Finding the pressure that gives VO2 (rutile) a target shortest interatomic distance

Target: a shortest interatomic distance of 1.771 Å for VO2 (rutile), within 0.008 Å. The setting varied is pressure, and each run is carried out with r2SCAN in the unnamed code. Calculations can be carried out only at -2, -1, 0, 3, 7, 15, 30, 50, 75 and 100 GPa, so any answer is restricted to these settings.

The first run, at 0 GPa, gives 1.909 Å. At this point the result is too high. It is known that pressure usually brings the atoms closer together, so the search moves to 50 GPa, obtaining 1.809 Å.

The last two runs, joined by a straight line, point to about 69.0 GPa. Running at the nearest available setting, 75 GPa, gives 1.775 Å. The result is close enough to 1.771 Å, and the search stops here after three runs.